**Target volume per atom of SiGeSn2O8 (Cmm2) reached through the biaxial strain in the (010) plane**

At which biaxial strain in the (010) plane does the volume per atom of SiGeSn2O8 (Cmm2) come to 10.25 Å³, within 0.03 Å³? This is determined with rigid-ion Morse in LAMMPS. Calculations are available for -3.6, -2.4, -1.2 and 0 % only.

The first calculation, at −1.2 %, results in 10.18 Å³. So far the value is too low. 0 % is tried next, since stretching a crystal usually gives it more volume. It gives 10.35 Å³. The search ends without a match. Between the adjacent settings −1.2 % and 0 % the target of 10.25 Å³ is crossed, but both results are outside the tolerance. The nearest is −1.2 % with 10.18 Å³, and interpolation suggests about −0.7 %.